Among 12 crystals that contain antimony, I am looking for one with an estimated Vickers hardness of 2.75 GPa, within 0.08 GPa. I calculate the estimated Vickers hardness one candidate at a time with SevenNet-l3i5 in SevenNet.

Earlier calculations already provide the formation energy of each candidate. I list these values here.

```
candidate	structure	formation energy (eV/atom)
B4SbP3	Amm2	-0.183
Al5InSb2As4	C222	-0.329
In3SbAs2	P3m1	-0.178
Ga2InSbAs2	P3m1	-0.225
Ga2SbP	P-4m2	-0.227
Ga4In2SbAs4P	Pm	-0.274
Al5GaSb5As	Pm	-0.204
Ga4In2Sb4AsP	Pm	-0.181
In2SbP	P3m1	-0.131
AlIn4Sb5	Cm	-0.126
Al2SbAs	P3m1	-0.295
Ga5SbAs3P	R3m	-0.297
```

For crystals that contain antimony, the estimated Vickers hardness is mostly lower where the formation energy is higher, according to earlier results. This guided my choice.

Starting with Ga5SbAs3P, I get 4.37 GPa for the estimated Vickers hardness. Above target, so the next candidate is Ga4In2SbAs4P, with a higher formation energy of -0.274 eV/atom. It gives 4.11 GPa. A straight line through the last two results puts the target at a formation energy of about -0.154 eV/atom. Of the remaining candidates, In2SbP comes nearest (-0.131 eV/atom), and it gives 2.80 GPa. With this result, I have found the crystal I was looking for, after three runs.